At what biaxial strain in the (010) plane does the mean nearest-neighbour distance of KAg3Se2 (C2/m) reach 2.746 Å, within 0.001 Å? Calculations with PBEsol in VASP 6.6.1 are used to answer this. The available runs are limited to the settings 0, +0.8, +1.6 and +2.4 %.

The initial run is made at 0 % and gives 2.725 Å.
The last value was too low, and stretching a crystal usually moves its atoms apart. Accordingly, +0.8 % is tried next and yields 2.731 Å.
Linear estimation from the last two runs suggests +2.80 %. Taking the nearest available setting, +2.4 %, one obtains 2.746 Å.
The setting +2.4 % gives 2.746 Å, which meets the target. In all, three runs were needed.

The runs described above are listed below in the order in which they were carried out.

| strain (%) | mean nearest-neighbour distance (Å) |
|---|---|
| 0 | 2.725 |
| 0.8 | 2.731 |
| 2.4 | 2.746 |